The task is to find the strain along [001] under uniaxial stress at which LaAlO3 (Imma) has a band gap of 3.690 eV, to within 0.006 eV. The calculations use PBEsol in VASP. We can only run the calculation at the following settings: -1, 0, +1 and +2 %.

The starting run at 0 % comes out at 3.726 eV. That is too high, and from a single run we cannot tell which way to go. A second run at +2 % gives 3.636 eV. From the last two runs, a straight line suggests +0.8 %. We take the nearest available setting, +1 %, and obtain 3.687 eV. That is within the tolerance, and the search ends here.